Screening films that contain lithium for a chosen value of ionisation energy

We search 12 films that contain lithium for an ionisation energy of 6.8 eV, within 0.2 eV, calculating one candidate at a time with r2SCAN in VASP.

We begin from the band gaps obtained in earlier calculations, shown for each candidate in the table that follows.

```
candidate           crystal structure    film  band gap (eV)
LiInO2(110)                  I4_1/amd   4.6 Å            1.4
Na2LiRh3O6(010)                  C2/m  14.1 Å            0.2
CaLiN(010)                       Pnma   7.3 Å            1.0
Li2TiF6(001)                 P4_2/mnm   4.5 Å            5.3
BaLi2GeS4(100)                  I-42m  13.4 Å            2.6
LiHC2O2(010)                      P-1  14.1 Å            3.4
LiTaO2(11-20)                P6_3/mmc   7.2 Å            0.3
LiCoF4(010)                    P2_1/c   4.8 Å            1.1
Li3AlGa2Se3S3(010)                 Cm   5.5 Å            2.1
LiMgAs(110)              half-Heusler   6.6 Å            1.6
LiBC(11-20)                  P6_3/mmc   5.5 Å            1.1
LiCl(110)                   rock salt   5.4 Å            5.4
```

Within films that contain lithium, those with a larger band gap have in earlier results mostly shown a higher ionisation energy, so the band gap serves as a guide when choosing among the candidates. LiTaO2(11-20) is calculated first, and its ionisation energy is 3.1 eV. Since the result is below the target, we turn to a crystal with a larger band gap, namely LiHC2O2(010) (3.4 eV). It gives 6.6 eV. The search is thus finished after two runs, since this crystal is the one we set out to find.